Finding the biaxial strain in the (110) plane that gives TaNbC2 (P4/mmm) a chosen volume per atom

I want to find the biaxial strain in the (110) plane at which TaNbC2 (P4/mmm) has a volume per atom of 11.24 Å³, within 0.03 Å³. For this I use PBEsol in GPAW 26.7.0. For this question I work with the settings -1.5, -0.75, 0, +0.75 and +1.5 % only, because those are the ones at which a run can be done.

To start, I take 0 % and get 10.96 Å³. So far the result is too low, and I know that stretching a crystal usually gives it more volume. That points me to +1.5 %. It gives 11.24 Å³. That is within the tolerance, so I stop here.